Calculations with PBE0@PBE, carried out in GPAW, were used to determine the shear strain between [100] and [010] at which the band gap of PtI2 (P2_1/c) equals 2.38 eV within 0.01 eV. The crystal structures were relaxed beforehand with rev-vdW-DF2. Results exist for the settings 0, +1.5, +3 and +4.5 % only. Intermediate settings were not computed.

The first run, at 0 %, gives 2.43 eV.

The search began at the end of the range of settings. That result exceeded the target, which leaves settings in only one direction. Accordingly, +3 % followed, with a result of 2.37 eV.

As the result falls within the tolerance, the search is complete.

Between the calculated points, the value of 2.38 eV itself corresponds to approximately +2.50 %.